On finding a specified band gap among films that contain gallium

One of 13 films that contain gallium is to be identified whose band gap comes to 3.3 eV, within 0.1 eV. The candidates are calculated in turn with PBEsol in the unnamed plane-wave code.

For each candidate, the table below gives the mean nearest-neighbour distance obtained in previous calculations.

| candidate | crystal structure | film | mean nearest-neighbour distance (Å) |
|---|---|---|---|
| AlGaIn2P4(010) | Cm | 4.0 Å | 2.35 |
| Y2ScGaN4(11-20) | R3m | 6.6 Å | 2.08 |
| AlGa3As2P2(010) | Cm | 9.8 Å | 2.36 |
| GaInAs2(11-20) | P3m1 | 10.4 Å | 2.50 |
| SrZnGaPt(11-20) | R3m | 6.5 Å | 2.63 |
| Ga2PN(11-20) | P3m1 | 3.5 Å | 1.94 |
| AlGa4Sb5(11-20) | R3m | 8.7 Å | 2.64 |
| GaInTe2(11-20) | R-3m | 6.3 Å | 2.80 |
| TaGaO4(010) | P2/c | 16.7 Å | 1.91 |
| Ga3In2As5(11-20) | R3m | 6.2 Å | 2.48 |
| Zn3Ga3AgAu2(10-10) | – | 12 Å, Ag at the surface | 2.64 |
| AlGa2In2P5(010) | Cm | 7.9 Å | 2.38 |
| GaNiPdAs(100) | Pmn2_1 | 5.2 Å | 2.36 |

Within films that contain gallium, those with a larger mean nearest-neighbour distance have in earlier results mostly shown a smaller band gap. The next candidate is chosen with this in mind. Starting with AlGa4Sb5(11-20), one obtains 0.6 eV. Being below the target, the result points to a crystal with a smaller mean nearest-neighbour distance. For TaGaO4(010), with 1.91 Å, the calculation gives 3.3 eV. This crystal is therefore the one sought, and the search ends.